For AlGa2As3 (Imm2), the aim is to locate the biaxial strain in the (001) plane at which the minimum direct gap equals 1.52 eV within 0.05 eV. The runs below were done with HSE06@PBE in GPAW. Before these calculations, each structure was relaxed with PBEsol. Calculations for this entry are available only at 0, +1.5, +3 and +4.5 %.

The opening run is made at 0 % and comes out at 1.62 eV. Too high at the extreme setting, so the next run moves inward. At +3 % the result is 1.14 eV. The results at 0 % and +3 % enclose the target. The run at +1.5 %, which lies between them, comes out at 1.38 eV. This search does not end in a match. The results for the neighbouring settings 0 % and +1.5 % lie on either side of the target of 1.52 eV, each outside the tolerance. The nearer is 0 % at 1.62 eV. By linear interpolation, the target corresponds to about +0.6 %.